Calculations with TASK in VASP 6.6.1 were used to find at which strain along [0001] under uniaxial stress the minimum direct gap of TeSeO6 (R-3) came to 1.69 eV, within 0.02 eV. The crystal structures had been relaxed beforehand with r2SCAN. Only the settings -1.2, 0, +1.2 and +2.4 % were open to calculation.

Starting at −1.2 %, the calculation returned 2.01 eV.

At the outermost setting, the first run had returned a value above the target. The search continued on the one remaining side with 0 %, which gave 1.91 eV.

The straight line through the two most recent results crossed the target near +2.6 %. At +2.4 %, the nearest available setting, the result was 1.70 eV.

With this value inside the tolerance, the search was complete after three runs.